Among 14 films that contain gallium, which one has an ionisation energy of 7.220 eV (within 0.060 eV)? We compute candidates singly with PBE0@PBE in GPAW. We take the crystal structures from an earlier relaxation with r2SCAN. Earlier calculations supply the band gap for all candidates. We list them in the table below.

| candidate | crystal structure | film | band gap (eV) |
|---|---|---|---|
| AgGaS2(110) | I-42d | 10.0 Å | 3.556 |
| Al2GaAs3(11-20) | P3m1 | 4.0 Å | 3.254 |
| AlGa4InN6(010) | Cm | 9.8 Å | 3.584 |
| GaN(110) | zinc blende | 6.4 Å | 3.503 |
| Al2GaInSbAs3(010) | Cm | 8.3 Å | 2.314 |
| Al2GaSb2As(010) | Imm2 | 19.1 Å | 1.765 |
| Ga3As2P(100) | I-4m2 | 10.0 Å | 2.149 |
| AlGaIn4N6(010) | Cm | 15.3 Å | 2.290 |
| Ga3AlN4(010) | Cm | 7.9 Å | 3.905 |
| GaB2As3(100) | Imm2 | 3.6 Å | 2.923 |
| Ga2SeS(100) | Pmn2_1 | 9.3 Å | 2.522 |
| Al2GaInN4(100) | I-4 | 11.3 Å | 2.093 |
| GaInP2(11-20) | R3m | 6.0 Å | 1.861 |
| AlGaInN3(100) | P2_1 | 9.8 Å | 3.175 |

Among films that contain gallium, a larger band gap mostly goes with a higher ionisation energy, according to earlier results. This guides our choice of candidates.

1. The search begins with Al2GaInN4(100) and obtains 5.949 eV.
2. The result falls short of the target. Next comes AlGa4InN6(010), whose band gap is larger at 3.584 eV, and it yields 7.198 eV.

With this the target 7.220 eV is reached, and this crystal is our answer. The search uses two runs.